This search looked for the strain along [0001] under uniaxial stress at which Al2Ga3As3N2 (R3m) had a volume per atom of 18.214 Å³, within 0.010 Å³. All runs used PBE in VASP. The available settings were -2.25, -1.5, -0.75 and 0 %, and no runs were made at other values.

At 0 %, the first calculation gave 18.351 Å³. So far the value had been too high. It is established that stretching a crystal usually gives it more volume, so -1.5 % was chosen for the next run, and it gave 18.220 Å³. This was close enough to the target, and we stopped the search at that point.